Exercise: at which thickness of a film with (001) faces does the minimum direct gap of ZrO2 (I4_1/amd) reach 3.110 eV, within 0.010 eV? We answer this with calculations using optB88-vdW in SIESTA 5.4.2. Only the following settings can be computed: 5.3, 8, 10.7 and 13.3 Å.

At 5.3 Å, the first calculation gives 3.546 eV. The first run used a setting at one end of the range, and its value is too high. Only settings on one side remain. The next run uses 10.7 Å. It gives 3.143 eV.

The last step went the right way, but not far enough. So the next run is at 13.3 Å, further on. It gives 3.110 eV. This value is close enough to the target of 3.110 eV. The search stops here.